Which of 10 silicon-doped crystals has a substitution energy of 1.33 eV, within 0.08 eV? The substitution energy is calculated with PBEsol in VASP for one candidate at a time.

The table below summarises the change in volume per atom of the candidates, known from earlier calculations.

| candidate | crystal structure | defect | change in volume (%) |
|---|---|---|---|
| InAs | zinc blende | Si-doped, cell of 32 atoms | −0.3 |
| Al2Ga2PN3 | P3m1 | Si-doped, cell of 32 atoms | −0.2 |
| AlGaSbAs | R3m | Si-doped, cell of 28 atoms | −2.1 |
| InAlN2 | R3m | Si-doped, cell of 28 atoms | −3.3 |
| V3Ge | Pm-3n | Si-doped, cell of 32 atoms | −0.4 |
| Ga2InN3 | P3m1 | Si-doped, cell of 36 atoms | −0.2 |
| BN | wurtzite | Si-doped, −0.75% biaxial strain in the (0001) plane, cell of 36 atoms | 2.6 |
| ScGaInN3 | P3m1 | Si-doped, cell of 24 atoms | −1.1 |
| ZnCu2GeTe4 | I-42m | Si-doped, cell of 32 atoms | −0.6 |
| AlGa2P3 | P3m1 | Si-doped, cell of 24 atoms | −1.0 |

Among silicon-doped crystals, a larger change in volume per atom has mostly gone with a higher substitution energy in earlier results, and this guides the search.

To begin with, Si-doped InAlN2 is calculated and yields −2.56 eV.

That is too low, so a crystal with a larger change in volume per atom comes next: Si-doped AlGaSbAs, whose change in volume per atom is −2.1 %. It gives 0.59 eV.

Linear estimation from the last two results suggests a change in volume per atom of about −1.8 %. Nearest among those left is Si-doped ScGaInN3, with −1.1 %, which gives 0.17 eV.

With Si-doped ScGaInN3, the result moved further from the target, against the guide, so the change in volume per atom alone does not settle the matter. The search goes on. With the result below the target, Si-doped V3Ge is chosen for its larger change in volume per atom of −0.4 %. It gives −0.54 eV.

Contrary to the rule of thumb, Si-doped V3Ge moved the result away from the target. The change in volume per atom therefore does not decide everything, and the search continues. Since the result is too low, the next candidate has a larger change in volume per atom. This is Si-doped Al2Ga2PN3, at −0.2 %, and it gives 1.37 eV.

The crystal thus meets the target within the tolerance, and the search ended.